A density of states near the Fermi level of 0.637 states/eV per atom, to within 0.030 states/eV per atom, is sought among 11 films that contain titanium. One candidate at a time is calculated with PBE in the unnamed code. In the following table, the mean nearest-neighbour distance known from earlier calculations is shown for each candidate.

| candidate | crystal structure | film | mean nearest-neighbour distance (Å) |
|---|---|---|---|
| Ti2MnCo(110) | P4/mmm | 6.3 Å | 2.5170 |
| Ti3Se2S(001) | – | 9 Å, S at the surface | 2.5094 |
| Ti3CoPd2Ge3(010) | Amm2 | 22.9 Å | 2.5038 |
| HfTiSi4(010) | Amm2 | 3.6 Å | 2.4359 |
| TiAgGe(10-10) | P-62m | 5.8 Å | 2.6195 |
| Ti2AlN(11-20) | P6_3/mmc | 4.5 Å | 2.1806 |
| TiMo(010) | Cmmm | 4.7 Å | 2.6378 |
| YTiO3(100) | Pnma | 11.4 Å | 2.0341 |
| HfTi2(100) | C2/m | 15.9 Å | 2.8717 |
| TiNiGe2(110) | – | 10 Å, Ni at the surface | 2.4460 |
| TiV4Si3(101) | I4/mcm | 6.3 Å | 2.4678 |

Earlier results for films that contain titanium show that a larger mean nearest-neighbour distance mostly goes with a higher density of states near the Fermi level. This is used to guide the choice of candidates.

The first crystal calculated is HfTiSi4(010), with a density of states near the Fermi level of 0.931 states/eV per atom.

The value exceeds the target. Next, Ti2AlN(11-20) is chosen for its smaller mean nearest-neighbour distance (2.1806 Å), and 0.614 states/eV per atom is obtained.

The search is ended here, since this crystal is the one sought. It was found after two runs.